Finding the share of Si replaced by Ti that gives SiO2 (P3_221) a chosen electronic permittivity

The question for SiO2 (P3_221) is at which share of Si replaced by Ti its electronic permittivity reaches 2.923, within 0.060. We answer it with PBEsol calculations in VASP. It is worth keeping in mind that the runs are limited to a fixed set of settings, namely 0, 33.3, 66.7 and 100 %.

The search begins at 0 %, where the value is 2.481. Since the first run, made at the end of the range, gave a value that was too low, every setting that could raise it lies on the same side. We take 66.7 % next and find 3.211. Drawing a straight line through the last two results, we expect the target near 40 %. We run the closest available setting, 33.3 %, and obtain 2.887. The result therefore meets the target of 2.923 within the tolerance, and we end the search.

Each run mentioned above appears in the table that follows, in the sequence in which it was carried out.

| share replaced (%) | electronic relative permittivity |
|---|---|
| 0 | 2.481 |
| 66.7 | 3.211 |
| 33.3 | 2.887 |